The target is a strain normal to the plane of 1.72 % for FeNi2TeO6 (R3), with an accepted deviation of 0.20 %. The required biaxial strain in the (0001) plane is found from a series of PET-OMat-S calculations in UPET 0.3.1. Runs are possible at the following settings only: -2, -1, +1 and +2 %.

A first calculation at +2 % yields -1.58 %. The next setting is -1 %, since the value so far is too low and a crystal that is stretched in a plane usually gets thinner across it. The run with -1 % returns 0.78 %. A straight line through the last two runs reaches the target at about -2.2 %. The nearest available setting, -2 %, is used next and gives 1.68 %. The target is thereby met within the tolerance, so no further runs are made.